We search 12 crystals of the WC type for one with a bulk modulus of 189 GPa, within 8 GPa, and calculate the bulk modulus with PBE in VASP for one candidate at a time.

Earlier calculations give the volume per atom for each candidate, as the table lists.

| candidate | volume per atom (Å³) |
|---|---|
| NiPd | 13.401 |
| TaN | 10.943 |
| YTe | 29.595 |
| HfMn | 17.898 |
| CdAg | 19.596 |
| ZrN | 12.448 |
| TaAl | 17.292 |
| MgCd | 22.150 |
| PdIr | 14.855 |
| AuPt | 16.741 |
| InP | 22.077 |
| MoSb | 19.968 |

The search relies on earlier results for crystals of the WC type, in which a larger volume per atom mostly comes with a lower bulk modulus.

The search begins with TaN. Its bulk modulus is 339 GPa. The result is too high, so we move to a crystal with a larger volume per atom: CdAg, with 19.596 Å³. It gives 71 GPa. A linear estimate from the last two results suggests a volume per atom of roughly 15.786 Å³. The closest remaining candidate is PdIr, with 14.855 Å³, whose calculation yielded 254 GPa. By linear estimate from the last two results, the target lies near a volume per atom of 16.539 Å³. The closest remaining candidate, AuPt at 16.741 Å³, gives 189 GPa. This crystal meets the criterion, and the search closes.